For Al4N3F3 (C2), the thickness of a film with (100) faces is changed until the band gap is 0.464 eV, within 0.060 eV. All runs are done with PBEsol in CP2K. Only the values 4.1, 8.1, 12.2 and 16.2 Å can be sampled in the calculations.

The search begins at 8.1 Å, which gives 1.458 eV.

The value is too high. A second run, at 4.1 Å, is needed to see which way to go. It gives 0.437 eV. This value is close enough to the target. The search is complete after two runs.